We search 10 crystals that contain aluminium for an effective electron mass of 0.560 mₑ, within 0.020 mₑ, calculating one candidate after another with rev-vdW-DF2 in CP2K 2026.2. We used structures already relaxed with PBEsol and did not relax them again. Here is the band gap of each candidate, as found in earlier calculations.

```
candidate            band gap (eV)
Al2GaAs3 (Imm2)                1.4
GaAlP2 (P3m1)                  1.5
Al3As3N8 (Pm)                  1.0
AlGa9In2N12 (Cm)               1.5
Nb3Al3N8 (Pm)                  1.6
AlBP2 (P3m1)                   0.4
Rb2Al2Sb2O7 (P-3m1)            3.5
Al2GaIn3N6 (Cm)                0.9
CaHfAl2O6 (P4/mmm)             2.3
Y2ScAlGa4N8 (C2/m)             1.3
```

Earlier results for crystals that contain aluminium show that those with a larger band gap mostly have a larger effective electron mass. We use this to choose the next candidate.

We start with Al2GaIn3N6: 0.138 mₑ.

Below the target, so a larger band gap is next: CaHfAl2O6 with 2.3 eV. Result: 0.562 mₑ.

That is close enough to 0.560 mₑ. This crystal is the answer, and the search took two runs.